For Sc5AlInN7 (Cm), we search for the biaxial strain in the (001) plane that yields a minimum direct gap of 1.46 eV within 0.01 eV, running r2SCAN calculations in VASP. Only the settings -2.4, -1.6, -0.8 and 0 % enter the calculations, so the answer must come from among them.

The first run, at 0 %, gives 1.51 eV. With the first run at the edge of the range and its value too high, every remaining candidate lies on one side. The search turns to −0.8 % and obtains 1.46 eV. With this result inside the tolerance, the search concludes.